## Finding the share of Gd replaced by Y that gives GdScO3 (Pnma) a chosen lattice parameter b

Which share of Gd replaced by Y gives GdScO3 (Pnma) a lattice parameter b of 7.8831 Å? The tolerance is 0.0020 Å. Runs with PBEsol in the unnamed code settle this. Only the settings 0, 25, 50, 75 and 100 % are available for runs.

Starting at 100 % gives a value of 7.8689 Å. The first setting tried was the outermost one available. The value it produced was too low. Only one direction is left open. The next run uses 75 % and returns 7.8765 Å. A straight line through the last two runs reaches the target at about 53 %. The nearest available setting is 50 %. It gives 7.8838 Å. This meets the target. The answer is 50 %, with a value of 7.8838 Å. The search took three runs.